### Biaxial strain in the (11-20) plane as a control on the band gap of Al2AsP (R3m)

We sought the biaxial strain in the (11-20) plane at which the band gap of Al2AsP (R3m) reached 1.195 eV to within 0.008 eV, using PBEsol calculations in VASP 6.6.1. The available runs covered 0, +0.75, +1.5 and +2.25 % and no other settings.

The search began at 0 %, with a result of 1.250 eV. With the first run at one end of the range and its value too high, the remaining settings all lay on one side. We ran +0.75 % next and obtained 1.193 eV. This met the target of 1.195 eV within the tolerance after two runs in total.